The search concerns which of 14 crystals that contain platinum has a volume per atom of 13.4 Å³ to within 0.2 Å³. Candidates are evaluated one by one using PBE in CP2K.

Known values of the mean atomic mass are given for all candidates in the following table.

```
candidate       structure  mean atomic mass (u)
Ni3PtSi3Ge             Pm                 66.01
Al4Pt2W3             C222                116.62
NiPtGe              I-4m2                108.80
Al3Pt2              P-3m1                 94.22
Ni3PtSi2Ge2          P4mm                 71.57
Ti2Pt2SiGe          P-4m2                 97.77
Ag2Pt2WMo3           Pmm2                134.70
ScTaZnPt             P4mm                121.59
Ga2Pt        antifluorite                111.51
PdPtSiGe           P2_1/m                100.55
Co2NiPtSi8            R3m                 49.69
MnGaPt       half-Heusler                106.58
ZrCoPt2Si4             Pm                 81.58
LuPtBi       half-Heusler                193.01
```

The choice of candidates is guided by earlier results for crystals that contain platinum, in which those with a higher mean atomic mass mostly show a larger volume per atom. PdPtSiGe is calculated first and gives 16.1 Å³. As the result is too high, Ni3PtSi3Ge is calculated next, its mean atomic mass of 66.01 u being lower. It yields 13.5 Å³. This crystal is therefore the one sought, and the search was ended after two runs.